We are looking for a crystal among 12 crystals of space group Cm whose minimum direct gap is 0.411 eV, give or take 0.060 eV. Each candidate is calculated separately with r2SCAN in the unnamed plane-wave code. From earlier calculations we already know the volume per atom of every candidate. The values are collected here:

| candidate | volume per atom (Å³) |
|---|---|
| In4SbP3 | 27.9 |
| Al4SbP3 | 22.5 |
| Ga4SbP3 | 22.2 |
| Al2In3SbAs4 | 27.4 |
| LuAlGa2O6 | 11.8 |
| Zn3CdSe4 | 24.2 |
| Ga2In4As3P3 | 25.1 |
| Al2Ga3InSb6 | 30.1 |
| AlGaIn2Sb3As | 30.3 |
| MgCd5S6 | 24.9 |
| Cu2HgSiTeSeS2 | 22.2 |
| Li3AlGa2Se3S3 | 17.7 |

We can use a trend from earlier results here. For crystals of space group Cm, those with a larger volume per atom mostly have a smaller minimum direct gap. Our first candidate, Zn3CdSe4, gives a minimum direct gap of 1.549 eV. That is too high, so we move to a crystal with a larger volume per atom: Al2Ga3InSb6, at 30.1 Å³. It gives 0.389 eV. With this result, the crystal we were after has been found.